Among 12 crystals that contain oxygen, one with a density of 2.346 g/cm³, within 0.300 g/cm³, is sought. Candidates are calculated one at a time with PBEsol+D3(BJ) in VASP. The table gives the known mean atomic mass of each candidate.

```
candidate,mean atomic mass (u)
MnO2 (P-3m1),29
SnO (P4/nmm),67
SnO2 (fluorite),50
Li2O (antifluorite),10
ZnO (wurtzite),41
HfIn4SiO6 (C2),63
HfO2 (Pnma),70
CaO (rock salt),28
SiO2 (I4_122),20
BaTiO3 (R3m),47
LuIO (P4/nmm),106
HfO2 (rutile),70
```

Since earlier results for crystals that contain oxygen mostly pair a higher mean atomic mass with a higher density, the search is steered accordingly.

The first candidate is ZnO, with a density of 5.805 g/cm³.

Too high. Moving to a lower mean atomic mass, the next candidate is SiO2 (20 u), which gives 2.276 g/cm³.

This crystal matches the target, and the search ends here.